Matching a target maximum zone-centre phonon frequency without LO shift within a set of crystals of space group Imm2

Our target is a maximum zone-centre phonon frequency without LO shift of 746.3 cm⁻¹, within 20.0 cm⁻¹, among 10 crystals of space group Imm2. Candidates are calculated one at a time with SevenNet-l3i5+D3(BJ) in SevenNet. Each candidate's mean nearest-neighbour distance is already available from earlier calculations, and we list these values here.

```
candidate   mean nearest-neighbour distance (Å)
ZrSi2GeO8                                1.8109
AlIn2N3                                  1.9884
In7As3P3N                                2.5067
MgSc2PbO6                                2.0528
Sc2CO5                                   1.6446
Ga5SbAs2P2                               2.4278
MgSc2SnO6                                2.0245
BaCaTi2O6                                2.0517
ScAlInN3                                 2.1139
HfSi2GeO8                                1.8081
```

Earlier results for crystals of space group Imm2 show that those with a larger mean nearest-neighbour distance mostly have a lower maximum zone-centre phonon frequency without LO shift, and we use this to guide the choice among them.

We begin with MgSc2SnO6, whose maximum zone-centre phonon frequency without LO shift comes out at 667.4 cm⁻¹. This is too low, so we turn to a crystal with a smaller mean nearest-neighbour distance: AlIn2N3, whose mean nearest-neighbour distance is 1.9884 Å. It gives 677.7 cm⁻¹. Being below the target, this calls for a candidate with a smaller mean nearest-neighbour distance. ZrSi2GeO8, at 1.8109 Å, gives 901.9 cm⁻¹. In short, the search comes up empty. Judging by the results so far and the rule we followed, the wanted crystal should have a mean nearest-neighbour distance between 1.8109 Å and 1.9884 Å, but the candidates not yet computed all lie outside this range. The closest value we obtained was 677.7 cm⁻¹, for AlIn2N3.